Locating the share of As replaced by Sb at which InAs (zinc blende) attains a prescribed mean nearest-neighbour distance

The question here is at which share of As replaced by Sb the mean nearest-neighbour distance of InAs (zinc blende) reaches 2.768 Å, within 0.006 Å, and calculations with PBE in the unnamed code are used to answer it. At our disposal are runs at the settings 0, 25, 50, 75 and 100 % and at no others, and it is within this set that the answer has to be found.

At 0 %, the starting point, the result is 2.679 Å. Since the first run used a boundary setting and fell short of the target, there was no choice about the direction in which to proceed. The following run, with 50 %, gave 2.748 Å. Taking the last two results as lying on a straight line gives an estimate of about 64 % for the target. The closest setting available is 75 %, where the calculation gives 2.779 Å. No available setting gives a result within the tolerance. The target 2.768 Å falls between the results for the neighbouring settings 50 % and 75 %, yet both remain too far from it. Of these, 75 % comes closest, at 2.779 Å. Interpolating linearly between them, the target would be reached near 66 %.